## A target elastic constant C11 among crystals of space group Pm-3m that contain carbon

Let's search 11 crystals of space group Pm-3m that contain carbon for one whose elastic constant C11 comes to 425.9 GPa, within 20.0 GPa, calculating one candidate at a time with PBE in the unnamed plane-wave code. So we start from what earlier calculations give for the formation energy of each candidate:

```
candidate,formation energy (eV/atom)
LiNi3C,-0.090
Ni3HgC,0.086
GaCd3C,0.727
Fe4C,0.086
CaNi3C,-0.048
HfTa3C4,-0.754
NbV3C4,-0.468
Co3HgC,0.207
Mn3GaC,-0.164
GaFe3C,-0.093
HgPd3C,0.119
```

Here is what guides the choice: among crystals of space group Pm-3m that contain carbon, a higher formation energy mostly goes with a lower elastic constant C11, going by earlier results.

The first candidate is HgPd3C, and it gives 228.7 GPa. The result lies below the target. The next candidate therefore has a lower formation energy, namely Mn3GaC at -0.164 eV/atom, and gives 439.5 GPa. That matches 425.9 GPa, so the search ends here after two runs.